# Finding the pressure that gives SiS2 (P3_221) a chosen minimum direct gap

The question was at which pressure the minimum direct gap of SiS2 (P3_221) reached 3.72 eV, within 0.02 eV. We answered it with HSE06 calculations in the unnamed code. We could run the calculations at 0, 1.5, 3 and 4.5 GPa and at no other settings.

The first run was at 4.5 GPa. It gave 3.34 eV. The first run sat at the edge of the available settings, and its value came out too low. That left one side to search. 1.5 GPa came next and gave 3.60 eV. A straight line through the last two runs reached the target at about 0.1 GPa. The nearest available setting was 0 GPa. It gave 3.71 eV. That fell within the tolerance. No further run was needed.